Li2Te (antifluorite): finding the pressure that gives a chosen mean nearest-neighbour distance

At what pressure does the mean nearest-neighbour distance of Li2Te (antifluorite) reach 2.7970 Å, within 0.0020 Å? Calculations with r2SCAN+D3(BJ) in GPAW answer this question. Only the settings 0, 0.5, 1 and 1.5 GPa can be computed.

The first run, at 0.5 GPa, gives 2.7806 Å. At this stage the value is too low. Because pressure usually brings the atoms closer together, the search moves to 0 GPa. The result is 2.7965 Å. This value is close enough to the target of 2.7970 Å. No further run is needed.